**Finding the biaxial strain in the (001) plane that gives HfTeF2 (P4/mmm) a chosen volume per atom**

Using TPSS in VASP 6.6.1, we look for the biaxial strain in the (001) plane at which HfTeF2 (P4/mmm) has a volume per atom of 23.90 Å³, give or take 0.09 Å³. The workflow can run calculations only at -2, -1, 0, +1 and +2 %.

The first run, at 0 %, gives 23.66 Å³. The next run uses +1 %. It was chosen because the value so far is too low and because stretching a crystal usually gives it more volume. The result is 24.12 Å³. No available setting meets the tolerance. The neighbouring settings 0 % and +1 % bracket the target of 23.90 Å³, yet both miss it. Of these, +1 % comes closest with 24.12 Å³. Interpolating linearly between their results puts the target at about +0.5 %.